# A search among crystals of space group I4/mmm for a prescribed maximum zone-centre phonon frequency without LO shift

Using UPET at the PET-OMAD-S level, we calculate the maximum zone-centre phonon frequency without LO shift of 10 crystals of space group I4/mmm one at a time until a value of 291 cm⁻¹, within 10 cm⁻¹, is found.

The table below gives the volume per atom of each candidate, taken from previous calculations.

```json
[
  {"candidate": "Ti2Ag", "volume per atom (Å³)": 16.5},
  {"candidate": "InPd3", "volume per atom (Å³)": 15.6},
  {"candidate": "Sc2GaC2", "volume per atom (Å³)": 13.4},
  {"candidate": "NbPd3", "volume per atom (Å³)": 15.0},
  {"candidate": "Bi2SeO2", "volume per atom (Å³)": 18.2},
  {"candidate": "YCo2Si2", "volume per atom (Å³)": 14.2},
  {"candidate": "Ta8W", "volume per atom (Å³)": 17.4},
  {"candidate": "Ba3Sc2S6", "volume per atom (Å³)": 26.8},
  {"candidate": "Ba2Hg", "volume per atom (Å³)": 42.5},
  {"candidate": "Ge3Te2S", "volume per atom (Å³)": 23.6}
]
```

Earlier results for crystals of space group I4/mmm indicate that those with a larger volume per atom mostly have a lower maximum zone-centre phonon frequency without LO shift, and this trend guides the choice of candidates.

The initial calculation, for Ta8W, returns a maximum zone-centre phonon frequency without LO shift of 147 cm⁻¹. With the value too low, a smaller volume per atom is sought, and Sc2GaC2 (13.4 Å³) is selected. It returns 687 cm⁻¹. From a linear estimate through the last two points, the target should lie at a volume per atom of approximately 16.3 Å³. We therefore calculate Ti2Ag (16.5 Å³), the nearest remaining candidate, obtaining 284 cm⁻¹. This crystal therefore meets the criterion of 291 cm⁻¹, and the search concludes after three runs.